**Biaxial strain in the (0001) plane as a means of setting the minimum optical phonon frequency of Co2Pd (CdI2 type)**

The aim is to identify the biaxial strain in the (0001) plane for which Co2Pd (CdI2 type) exhibits a minimum optical phonon frequency of 149 cm⁻¹ within 1 cm⁻¹. The calculations employ MEAM as implemented in LAMMPS 22 Jul 2025. Calculations could be carried out only at -3, -2, -1 and 0 %.

A first calculation is made at 0 %, giving 157 cm⁻¹. A result that is too high at the outermost setting leaves only one direction open. The subsequent run therefore used -1 %, for which the value was 154 cm⁻¹. A straight line through the last two runs reaches the target at approximately -2.7 %. The nearest available setting, -3 %, gives 146 cm⁻¹. A linear estimate based on the last two runs places the target near -2.2 %. The closest available setting is -2 %, which yields 150 cm⁻¹. With this result inside the tolerance, the search is complete after four runs in total.